At which pressure does the lattice parameter b of Sc2Ge2O7 (C2/m) come to 8.61 Å, within 0.02 Å? I tried to answer this with BEEF-vdW calculations in VASP 6.6.1. Only the following settings could be computed: 0, 3, 6, 9 and 12 GPa.

I started at 3 GPa and got 8.73 Å.

So far the value was too high. It is well established that pressure usually shortens the lattice parameters, so the next setting to try was 6 GPa, and it gave 8.65 Å.

I moved the right way but fell short, so next came 12 GPa, which gives 8.44 Å.

The target falls somewhere between 6 GPa and 12 GPa. At 9 GPa, between the two, I get 8.55 Å.

In the end no setting did the job. 6 GPa and 9 GPa are neighbours in the range, and the target of 8.61 Å lies between their results, but neither lands within the tolerance. The closer of the two is 6 GPa, with 8.65 Å. A straight line between them would reach the target at about 7.2 GPa.